Which of 12 crystals of space group P4/mmm has a Debye temperature of 334 K, within 5 K? The Debye temperature is calculated for one candidate at a time, with SevenNet-0 in SevenNet 0.13.0.

For each candidate, the mean nearest-neighbour distance is already available from earlier calculations.

\begin{tabular}{lr}
\hline
candidate & mean nearest-neighbour distance (Å) \\
\hline
Cd2Fe6CN & 2.087 \\
CaCuO2 & 2.081 \\
NiSiGe & 2.409 \\
ZrHf2NbN4 & 2.212 \\
HfTaO4 & 2.181 \\
Sr2NbRuO6 & 2.152 \\
KLaHf2O6 & 2.221 \\
CaHf2PbO6 & 2.222 \\
HfTiAsC & 2.444 \\
TiAl & 2.829 \\
TiAl2Cu & 2.729 \\
Sr3MgO4 & 2.322 \\
\hline
\end{tabular}

Among crystals of space group P4/mmm, a larger mean nearest-neighbour distance mostly goes with a lower Debye temperature, according to earlier results. The search uses this to choose the next candidate. For Sr2NbRuO6, the first candidate, the calculated Debye temperature is 461 K. This is too high, so a crystal with a larger mean nearest-neighbour distance is tried next: HfTiAsC, whose mean nearest-neighbour distance is 2.444 Å. It gives 422 K. To bring the value down, the search moves to a larger mean nearest-neighbour distance. With 2.729 Å, TiAl2Cu is chosen, and it gives 398 K. Too high. A larger mean nearest-neighbour distance should help, so TiAl (2.829 Å) comes next and yields 337 K. The result is close enough to 334 K, so this crystal is the one the search was looking for.